For ZnO (wurtzite), we want a minimum direct gap of 1.240 eV (within 0.006 eV) and ask which strain along [0001] under uniaxial stress gives it. Calculations with LDA+U in Quantum ESPRESSO were used to find out. The calculations could be done at -2, -1, 0, +1 and +2 % only.

At +2 %, the result is 1.152 eV. The value from the first run, at the extreme setting, was too low. With only one direction left to go, we moved on to +1 %. This run gave 1.184 eV. From a straight line through the last two runs we expect the target at about −0.8 %. The nearest setting is −1 %, giving 1.241 eV. This is close enough to 1.240 eV, and we are done after three runs.